Question: which pressure brings the refractive index at 589 nm with excitons of ZrWMoO8 (Cm) to 2.419, within 0.020? We use G0W0+BSE calculations in VASP 6.6.1 to find out. Before these calculations, the structures were relaxed with a different method, PBEsol. The available settings are 0, 3, 6 and 12 GPa. No other values can be used.

At 0 GPa, the first run gives 2.107.

The result of the first run, at an end setting, is too low. This leaves settings on one side only. So 3 GPa is the next choice. It gives 2.274.

We draw a straight line through the last two results. It meets the target at about 5.6 GPa. We run at 6 GPa, the closest setting we have, and get 2.331.

From the last two runs, a straight line points to about 10.6 GPa. We use 12 GPa, the nearest available setting. The result is 2.426.

We are close enough to 2.419 now, so we stop. In total we made four runs.